**Finding the share of Zn replaced by Mg that gives ZnS (wurtzite) a chosen density**

Suppose we need the density of ZnS (wurtzite) to be 2.03 g/cm³, within 0.09 g/cm³. We find the share of Zn replaced by Mg that achieves this by calculating with PBE in VASP at one setting after another. The available settings are 0, 12.5, 50, 87.5 and 100 %. Any answer therefore has to be one of these values.

We begin at 12.5 % and obtain 3.73 g/cm³.

This is too high, and a single run does not tell us which way to go. So we make a second run, at 0 %, which gives 4.00 g/cm³.

A linear estimate from the last two runs puts the target at roughly 91 %. The nearest setting available is 87.5 %, and the run there yields 2.25 g/cm³.

The last two runs define a straight line, and it meets the target at about 99 %. Since 100 % is the nearest setting we can use, we run there and find 2.03 g/cm³.

This result meets the target within the tolerance, so we stopped the search at this point.